Here we search 13 crystals that contain scandium for a band gap of 1.28 eV, allowing 0.20 eV. The calculations use PBEsol in Quantum ESPRESSO 7.5 and treat one candidate at a time. The following table gives the mean nearest-neighbour distance for each candidate, as obtained in earlier calculations.

```
candidate    structure  mean nearest-neighbour distance (Å)
Sc2Al3In2N7         Cm                                2.065
Sc2AlGa3P6        P31m                                2.389
LaScO3            R-3c                                2.133
ScCd3         P6_3/mmc                                3.004
Sc3GaN4          P-6m2                                2.094
ScTaC2        P6_3/mmc                                2.234
YSc2In2N5         I4mm                                2.255
ScAg4             I4/m                                2.883
ScTaPt2           Amm2                                2.678
ScBe5           P6/mmm                                2.252
ScGaO3            Pnma                                1.983
RbScTiO4          I4mm                                2.103
Sc2PdSO3         P-6m2                                2.106
```

In earlier results for crystals that contain scandium, crystals whose mean nearest-neighbour distance is larger mostly have a band gap that is smaller. This gives us a reasonable order in which to try the candidates.

The calculation for ScTaPt2 comes first and gives 0.00 eV. That lies below the target, so we look for a smaller mean nearest-neighbour distance. The choice is Sc2AlGa3P6, whose mean nearest-neighbour distance is 2.389 Å, and the result is 1.41 eV. Since this falls within the tolerance, this crystal is the answer, found after two runs.